The question addressed here is at which strain along [001] under uniaxial stress the uniaxial stress of MgZn3O4 (Cm) reaches -0.520 GPa, within 0.100 GPa, and it is answered by rigid-ion Morse calculations in LAMMPS. Calculations are available only at -1, -0.5, +0.5 and +1 %, so the answer can be given only in terms of these settings.

The first run, at -1 %, gives -0.961 GPa. The value obtained so far is too low, and since more stretching needs more tensile stress, the next run was placed at +0.5 %, which gave 0.491 GPa. A straight line through the last two runs reaches the target at about -0.54 %. The nearest available setting is -0.5 %, which gives -0.484 GPa. The result is thus within the tolerance, which concludes the search after three runs.